At what biaxial strain in the (001) plane does In4P3N (P-43m) have a volume per atom of 23.719 Å³, within 0.030 Å³? Calculations with MACE-MPA-0 in MACE 0.3.16 answer this. Of all possible settings, only -1.6, -0.8, 0, +0.8 and +1.6 % are covered by calculations.

A first calculation at -1.6 % returns 23.096 Å³. So far the result is too low, and stretching a crystal usually gives it more volume. The search therefore moves to -0.8 %, which gives 23.254 Å³. A straight line through the last two runs reaches the target at about +1.55 %. The nearest available setting is +1.6 %, which gives 23.723 Å³. That result meets the target of 23.719 Å³ within the tolerance, so no further runs are needed.